# Finding the strain along [110] under uniaxial stress that sets the volume per atom of SnO (P4/nmm)

We look for the strain along [110] under uniaxial stress at which SnO (P4/nmm) has a volume per atom of 16.95 Å³, within 0.03 Å³. The runs use r2SCAN+D3(BJ) in the unnamed code. Calculations exist for -2.4, -1.2, 0, +1.2 and +2.4 % and for no other settings.

A first calculation at 0 % returns 17.24 Å³. The current value is too high, and stretching a crystal usually gives it more volume. We therefore try -1.2 % and get 17.10 Å³. A straight line through the last two runs reaches the target near -2.5 %. The closest available setting is -2.4 %, which gives 16.95 Å³. That is close enough to 16.95 Å³. The search stops after three runs.

The following table gives every run in sequence.

| strain (%) | volume per atom (Å³) |
|---|---|
| 0 | 17.24 |
| -1.2 | 17.10 |
| -2.4 | 16.95 |